Among 14 crystals that contain magnesium, a crystal with a volume per atom of 11.4 Å³, within 0.6 Å³, is sought. Calculations with PBE in VASP are carried out for one candidate after another.

The candidates are listed below together with their known mean atomic mass.

```
candidate                  mean atomic mass (u)
MgZnTe2 (R3m)                             86.22
Mg2SiO4 (I-42d)                           20.10
MgNiGe (Pnma)                             51.88
SrMg2Sn2S5 (I4/mmm)                       53.40
Mg2ZnCdSe4 (Cm)                           67.79
MgMnB (P6_222)                            30.02
Mg6InSn (P4/mmm)                          47.42
MgSe (rock salt)                          51.64
MgMn5Se3S3 (P3m1)                         52.67
MgHfO3 (cubic perovskite)                 50.16
Mg2GeSe3 (P-3m1)                          59.69
Mg2Fe21Ge6 (Fm-3m)                        57.14
LiMgSb (half-Heusler)                     51.00
Mg2WMoO8 (C2)                             38.03
```

In the earlier results for crystals that contain magnesium, the volume per atom was mostly larger for crystals whose mean atomic mass is higher. This trend guided the order in which candidates were examined.

1. The search begins with Mg2GeSe3, which gives 21.7 Å³.
2. A crystal with a lower mean atomic mass is required, as the last value is too high. MgMnB, whose mean atomic mass is 30.02 u, yields 12.0 Å³.

The target of 11.4 Å³ is matched within the tolerance by this crystal, and the search was closed after two runs.